Goal: a band gap of 0.70 eV for Ge4TeSeS2 (Pm), within 0.01 eV, by varying the strain along [100] under uniaxial stress. All runs use LDA in SIESTA. Crystal structures come from a prior relaxation with rev-vdW-DF2. Each run must use one of the following settings: -2, -1, 0, +1 and +2 %.

At 0 %, the first calculation gives 0.63 eV. The result lies below the target, and a single run gives no direction. The run at +1 % gives 0.67 eV. The linear estimate from the last two runs is about +1.7 %. The next run uses the nearest available setting, +2 %, and gives 0.70 eV. This is within the tolerance, so the search ends.

The following table gives every run in order of execution.

```json
[
  {"strain (%)": 0, "band gap (eV)": 0.63},
  {"strain (%)": 1, "band gap (eV)": 0.67},
  {"strain (%)": 2, "band gap (eV)": 0.70}
]
```